Screening crystals of three elements by band gap

Which of these 15 crystals of three elements has a band gap of 3.44 eV, to within 0.10 eV? We find out by calculating candidates one after another with PBEsol+DMFT in w2dynamics 1.1.5 on the bands of Quantum ESPRESSO 7.5. All structures used here come from an earlier relaxation with HSE06. DMFT describes the paramagnet at 600 K. The table gives the mean atomic mass of each candidate, which is known in advance.

| candidate | mean atomic mass (u) |
|---|---|
| AlGaRu (Fdd2) | 65.9 |
| ZrNiO3 (R-3) | 39.6 |
| BaMnF6 (Fm-3m) | 38.3 |
| CoAs2O6 (P-31m) | 33.9 |
| NbCoGe (half-Heusler) | 74.8 |
| Sr3NiO4 (Pm-3m) | 48.2 |
| LiNbSe3 (R3c) | 67.4 |
| ZrNiGe (half-Heusler) | 74.2 |
| NbCuN2 (R-3m) | 46.1 |
| NiWO4 (P2/c) | 51.1 |
| SrCrO2 (P4/mmm) | 42.9 |
| Co2As2O7 (C2/m) | 34.5 |
| Li3VTe4 (P-43m) | 72.8 |
| V2CuO6 (P-1) | 29.0 |
| TiZnO3 (R3c) | 32.2 |

Earlier work on crystals of three elements gives a useful rule of thumb: higher mean atomic mass, mostly smaller band gap. That is what steers the next pick.

Our first run is on ZrNiO3, which gives 4.50 eV. That is too high, so we move to a crystal with a higher mean atomic mass: NiWO4, at 51.1 u. It gives 3.37 eV. This is the crystal we were looking for, so the search stops after two runs.